Which of these 9 crystals of three elements has a density of 13.727 g/cm³? We accept anything within 0.200 g/cm³ and check candidates one by one with AM05 calculations in SIESTA 5.4.2. Here is the mean atomic mass of each candidate, known before the search starts.

```
candidate	structure	mean atomic mass (u)
AgBF4	Cmcm	32
K4HgAs2	R-3m	72
GaBO3	R-3c	26
YGaN2	R-3m	47
Al2NiRh	Heusler	54
GaIn2Sb3	P3m1	111
LaFe2As2	I4/mmm	80
YTlAu2	Heusler	172
RbLi4La	P6/mmm	42
```

Earlier results give a useful rule for crystals of three elements: where the mean atomic mass is higher, the density is mostly higher as well. We let this guide the choice.

We begin with GaIn2Sb3. The calculation gives 5.510 g/cm³.

This is below the target. The next crystal is YTlAu2, whose mean atomic mass of 172 u is higher. It gives 13.615 g/cm³.

That settles it: this is the crystal we were looking for, found after two runs.